Searching among films that contain copper for a target work function

Among 11 films that contain copper, we search for one with a work function of 4.24 eV within 0.04 eV, calculating each candidate separately with PBEsol in the unnamed code.

The mean nearest-neighbour distance of each candidate is known from earlier calculations and is listed in the table below.

```
candidate        crystal structure                    film  mean nearest-neighbour distance (Å)
Al2CuRh(010)                  C2/m                   5.7 Å                                2.485
Al6Cu3Ir(11-20)                  –  8 Å, Al at the surface                                2.452
CuSe(110)              zinc blende                   3.8 Å                                2.263
TiAlCu2(110)               Heusler                   6.3 Å                                2.549
CuAsS(001)                    Pnma                   8.0 Å                                2.198
Nb2Al3Cu(10-10)           P6_3/mmc                   8.8 Å                                2.576
Ni3Cu(111)              Cu3Au type                   4.0 Å                                2.396
CoCu3Ru(100)                     –  7 Å, Ru at the surface                                2.413
Al2InCu2(010)                    –  9 Å, In at the surface                                2.546
Al4CuW(110)                   Cmme                   4.5 Å                                2.496
ScHfCu2(110)                P4/mmm                  11.3 Å                                2.667
```

The choice was guided by earlier results for films that contain copper, among which those with a larger mean nearest-neighbour distance mostly have a smaller work function.

The first candidate is Ni3Cu(111), and its work function comes out as 5.14 eV. The result is above the target, so we choose a crystal with a larger mean nearest-neighbour distance, namely ScHfCu2(110) (2.667 Å). It gives 3.78 eV. From a straight line through the last two results, the target should lie at a mean nearest-neighbour distance of about 2.575 Å. Nb2Al3Cu(10-10), at 2.576 Å, is the nearest of those left and gives 4.26 eV. The result matches the target of 4.24 eV within the tolerance, so this crystal is the one sought.